### Finding a crystal with a wanted density among crystals that contain oxygen

The question is which of 14 crystals that contain oxygen reaches a density of 6.44 g/cm³, with a tolerance of 0.20 g/cm³. SevenNet-0 calculations in SevenNet test one candidate at a time.

The known mean atomic masses of the candidates are listed below.

| candidate | structure | mean atomic mass (u) |
|---|---|---|
| Cu3O4 | Fd-3m | 36 |
| BaSrRu2O6 | Fm-3m | 52 |
| BaSrZrHfO6 | P4/nmm | 59 |
| NaLuO2 | I4_1/amd | 57 |
| Li3ClO | Pm-3m | 14 |
| MgAl3GaCdO8 | R3m | 30 |
| Na5Pb2O6 | P-31m | 48 |
| TaNbB2O8 | Pmma | 35 |
| Ba2LaTaO6 | C2/m | 69 |
| CuSO4 | F-43m | 27 |
| La4As2O3 | P-6m2 | 84 |
| AgAuO | half-Heusler | 107 |
| ZrTi3O8 | Pm | 30 |
| SrHfO3 | cubic perovskite | 63 |

Earlier results for crystals that contain oxygen show that those with a higher mean atomic mass mostly have a higher density, and this guides the choice.

Li3ClO comes first. Its density is 2.02 g/cm³.

The value falls short, so the next candidate has a higher mean atomic mass: BaSrZrHfO6 (59 u), giving 6.63 g/cm³.

This crystal is the one that was looked for, so the search ends here.